The question is which of 13 crystals of three elements has a minimum direct gap of 3.662 eV, within 0.100 eV. To answer it, the minimum direct gap is calculated with LDA in GPAW 26.7.0, one candidate after the other.

Below, the mean nearest-neighbour distance of each candidate is given as found in earlier calculations.

<table>
<tr><th>candidate</th><th>structure</th><th>mean nearest-neighbour distance (Å)</th></tr>
<tr><td>YNiSb</td><td>half-Heusler</td><td>2.68</td></tr>
<tr><td>Al5InN6</td><td>P3m1</td><td>1.90</td></tr>
<tr><td>CdCO3</td><td>R-3c</td><td>1.48</td></tr>
<tr><td>K5TeCl3</td><td>P-62m</td><td>2.99</td></tr>
<tr><td>NaInS2</td><td>R-3m</td><td>2.66</td></tr>
<tr><td>CaSeO4</td><td>I4_1/a</td><td>1.78</td></tr>
<tr><td>GaInSe2</td><td>P3m1</td><td>2.53</td></tr>
<tr><td>CaZnO2</td><td>P-4m2</td><td>2.05</td></tr>
<tr><td>Mg3PbSe4</td><td>P-43m</td><td>2.60</td></tr>
<tr><td>MgZn2O3</td><td>Imm2</td><td>1.94</td></tr>
<tr><td>Zn3TeS2</td><td>P3m1</td><td>2.33</td></tr>
<tr><td>WSeS</td><td>P-6m2</td><td>2.45</td></tr>
<tr><td>NbAlO4</td><td>P2/c</td><td>1.87</td></tr>
</table>

For crystals of three elements, earlier results suggest that the mean nearest-neighbour distance and the minimum direct gap tend to move in opposite directions. Candidates with a larger mean nearest-neighbour distance are therefore expected to have a smaller minimum direct gap.

The first candidate is YNiSb, and its minimum direct gap comes out as 1.325 eV. Too low. A smaller mean nearest-neighbour distance should help, so NbAlO4 (1.87 Å) comes next and yields 3.556 eV. A linear estimate from the last two results places the target near a mean nearest-neighbour distance of 1.83 Å. The closest remaining candidate is CaSeO4 (1.78 Å), which yields 3.649 eV. This crystal meets the target within the tolerance, which ends the search after three runs.